This search goes through 13 bismuth-doped crystals that contain sulfur to find one with a substitution energy of 4.348 eV, within 0.200 eV. The substitution energy is calculated for one candidate at a time, using PBE+D3(BJ) in the unnamed code. Here is the distance to the site's neighbours of each candidate, taken from earlier calculations.

```
candidate   crystal structure                      defect  mean distance to neighbours (Å)
WMo3Se3S5                  Pm  Bi-doped, cell of 24 atoms                             2.87
TaMoTeS3                 P3m1  Bi-doped, cell of 24 atoms                             2.69
WSeS                     P3m1  Bi-doped, cell of 36 atoms                             2.90
NbWSeS3                  P3m1  Bi-doped, cell of 24 atoms                             2.73
ZrSnSe2S2                P2/m  Bi-doped, cell of 24 atoms                             3.03
Pt3Se4S2                P-3m1  Bi-doped, cell of 36 atoms                             2.78
TiSn2Se3S3               P3m1  Bi-doped, cell of 36 atoms                             2.75
NbMoS4                     Cm  Bi-doped, cell of 36 atoms                             2.95
In4TeSeS2                P3m1  Bi-doped, cell of 32 atoms                             2.89
InSbTe2S                  R3m  Bi-doped, cell of 35 atoms                             3.12
Hf3TiSe3S5               P3m1  Bi-doped, cell of 48 atoms                             2.74
NbWMo2S8                   Cm  Bi-doped, cell of 24 atoms                             2.94
ReMo3S8                  Pmm2  Bi-doped, cell of 24 atoms                             2.62
```

The choice is guided by a trend seen in earlier results for bismuth-doped crystals that contain sulfur: the ones with a larger distance to the site's neighbours mostly have a lower substitution energy.

The first candidate, Bi-doped In4TeSeS2, gives 1.952 eV. Since that falls short, we go for a smaller distance to the site's neighbours. Bi-doped TaMoTeS3, with a distance to the site's neighbours of 2.69 Å, gives 4.488 eV. So this crystal matches within the tolerance, and the search stops here.